Task: find the strain along [001] under uniaxial stress at which the uniaxial stress of TaVWN3 (Amm2) reaches -11.40 GPa, within 2.00 GPa. Calculations use PBEsol in VASP 6.6.1. We can run at -2.4, -1.2, +1.2 and +2.4 % and at no other setting.

First run, at +2.4 %: 13.50 GPa. The value so far is too high. Since more stretching needs more tensile stress, the next setting is +1.2 %. It gives 6.89 GPa. A linear estimate puts the target near -2.1 %. The run at -2.4 %, the nearest available, gives -14.80 GPa. The target lies between the results at -2.4 % and +1.2 %. Next is -1.2 %, between them. It gives -7.22 GPa. No available setting hits the target. -11.40 GPa lies between the results of the adjacent settings -2.4 % and -1.2 %, and both are outside the tolerance. The nearer one is -2.4 %, at -14.80 GPa. A linear estimate places the target at about -1.9 %.